Search over share of K replaced by Na for a chosen formation energy of K2Ag4S3 (C2/m)

Search over share of K replaced by Na for K2Ag4S3 (C2/m): the formation energy should come to -0.4817 eV/atom within 0.0050 eV/atom. Calculations: PBEsol, VASP 6.6.1. Only the settings 0, 25, 50, 75 and 100 % are open for runs.

Initial setting 50 % gives -0.4495 eV/atom. Too high. One run does not show which way to go, so a second run is made at 100 %: -0.4189 eV/atom. Wrong direction. Next run on the other side, at 0 %: -0.4979 eV/atom. A straight line through the last two runs reaches the target at about 21 %. Nearest available setting: 25 %, giving -0.4714 eV/atom. Result of the search: no suitable setting. The neighbouring settings 0 % and 25 % give results on either side of -0.4817 eV/atom, both outside the tolerance. 25 % comes closest, with -0.4714 eV/atom. On a straight line between the two results, -0.4817 eV/atom is reached at about 15 %.